Problem: find one of 10 crystals that contain indium with a formation energy of -0.2934 eV/atom, allowing 0.0300 eV/atom. Calculations use PBEsol in VASP 6.6.1, one candidate at a time. Earlier calculations give the following values of volume per atom for the candidates.

| candidate | volume per atom (Å³) |
|---|---|
| AlIn6Sb7 (R3) | 33.863 |
| ScAl2In3N6 (P3m1) | 13.574 |
| In2CdSe3S (P1) | 27.476 |
| Al4In6SbAs8P (P1) | 26.244 |
| GaInS2 (Pmn2_1) | 21.357 |
| Al3In2BN6 (Cm) | 11.158 |
| Al4InN5 (R3m) | 11.418 |
| Ga4InAs5 (I-4) | 23.707 |
| InAgSn (P3m1) | 22.622 |
| InB4Sb4P (I-4) | 18.768 |

For crystals that contain indium, earlier results indicate that the formation energy is mostly higher where the volume per atom is larger. The choice of candidates follows this trend.

A first calculation, for ScAl2In3N6, yields a formation energy of -0.7113 eV/atom.

The result is below target, so a larger volume per atom is called for. GaInS2 has 21.357 Å³ and comes out at -0.5562 eV/atom.

The result falls short of the target. We therefore choose Al4In6SbAs8P, whose volume per atom is larger (26.244 Å³), and obtain -0.2570 eV/atom.

The result exceeds the target. We therefore choose Ga4InAs5, whose volume per atom is smaller (23.707 Å³), and obtain -0.2857 eV/atom.

This is the required crystal. The search took four runs.